NbAlO4 (P-4m2): pressure required for a given lattice parameter a

The pressure is sought at which NbAlO4 (P-4m2) has a lattice parameter a of 3.3819 Å (tolerance 0.0020 Å). Runs are done with PBE in CP2K. The search is confined to 0, 2, 4, 6 and 8 GPa, since runs are possible at these settings only.

At 8 GPa, the first calculation yields 3.3749 Å. Status: the value is too low. It is known that pressure usually shortens the lattice parameters. Setting 4 GPa lies on the side this indicates, and its result is 3.3909 Å. By a linear estimate the target lies at about 6.2 GPa. The nearest setting, 6 GPa, is run next and gives 3.3828 Å. This agrees with the target within tolerance, which ends the search.